### Screening crystals of space group Fmmm that contain tungsten for a target transverse speed of sound

Which of 10 crystals of space group Fmmm that contain tungsten has a transverse speed of sound of 1.607 km/s, within 0.050 km/s? I calculate the transverse speed of sound candidate by candidate with PET-OMat-S in UPET. Known values of the volume per atom, from earlier calculations, for each candidate:

```
candidate,volume per atom (Å³)
Ta6W,17.91
Ta2WMo2,16.78
NbW6,16.42
Nb6W,17.95
WMo6,15.85
NbW4,16.53
W6Mo,16.12
Ti2W5,16.20
W4Mo3,16.01
TaW4,16.51
```

Guide for the search: among crystals of space group Fmmm that contain tungsten, earlier results show that a larger volume per atom mostly comes with a lower transverse speed of sound. For the first candidate, Ti2W5, the result is 2.292 km/s. Too high. The next candidate has a larger volume per atom: NbW4 (16.53 Å³). The result is 2.608 km/s. For NbW4, the value went the wrong way, contrary to the rule of thumb, so the volume per atom does not decide everything. I go on. With the result above the target, I go to a larger volume per atom and calculate Ta6W (17.91 Å³). It gives 1.586 km/s. With this crystal the target is met, and I end the search after three runs.